# Searching films that contain aluminium for a wanted ionisation energy

Here it is shown how one of 10 films that contain aluminium can be found with an ionisation energy within 0.03 eV of 5.72 eV. Each calculation is made with LDA in CP2K 2026.2 and covers a single candidate. The structures were not relaxed in these calculations. They had already been relaxed with PBE. Earlier calculations have provided the band gap of all candidates. They are collected in the following table.

```
candidate	crystal structure	film	band gap (eV)
ScAlN2(11-20)	P3m1	5.0 Å	1.7
LaAlO3(100)	I4/mcm	8.1 Å	3.6
Al2GaInN4(11-20)	P3m1	4.9 Å	0.9
AlIn2AsP2(11-20)	P3m1	4.2 Å	1.9
Al2Ga2AsP3(11-20)	R3m	7.9 Å	1.2
AlP(11-20)	wurtzite	15.5 Å	1.8
Al4GaAsP4(010)	Cm	5.9 Å	0.4
AlGa2P3(11-20)	P3m1	7.8 Å	1.2
Al4TeC2S(11-20)	–	7 Å, S at the surface	1.0
Al4TeSeC2(11-20)	–	7 Å, Se at the surface	0.9
```

For films that contain aluminium, the band gap and the ionisation energy have mostly risen together in earlier results: a larger band gap went with a higher ionisation energy. The next candidate is chosen on this basis.

The calculation is first made for Al2Ga2AsP3(11-20), giving 5.58 eV.

This result is too low, so a crystal with a larger band gap is chosen next: ScAlN2(11-20), whose band gap is 1.7 eV. It gives 4.52 eV.

The rule of thumb does not hold for ScAlN2(11-20): its result has moved away from the target. Other factors besides band gap must play a part, and the search is continued. A larger band gap should bring the value up, so LaAlO3(100) is chosen, with 3.6 eV. Its result is 6.46 eV.

The value is too high. The next candidate is therefore AlIn2AsP2(11-20), whose band gap of 1.9 eV is smaller, and 5.70 eV is found for it.

This result lies within the tolerance, and the search among the crystals is stopped here after four runs.